Which biaxial strain in the (0001) plane puts the volume per atom of Bi2TeI (R-3m) where we want it

At what biaxial strain in the (0001) plane does Bi2TeI (R-3m) reach a volume per atom of 37.589 Å³, to within 0.080 Å³? Calculations with PET-MAD-S 1.6+D3(BJ) in UPET 0.3.1 can settle this. For this one, runs can be done at -3.6, -2.4, -1.2 and 0 % and nowhere in between.

The first run, at 0 %, gives 37.834 Å³. The value so far is too high. Since stretching a crystal usually gives it more volume, the next setting to try is -1.2 %, and that gives 37.424 Å³. Between -1.2 % and 0 % the result passes through 37.589 Å³, yet both land outside the tolerance. There is no setting in between to try. Of the two, -1.2 % comes closer, giving 37.424 Å³. Interpolating linearly, the target would be reached at roughly -0.7 %.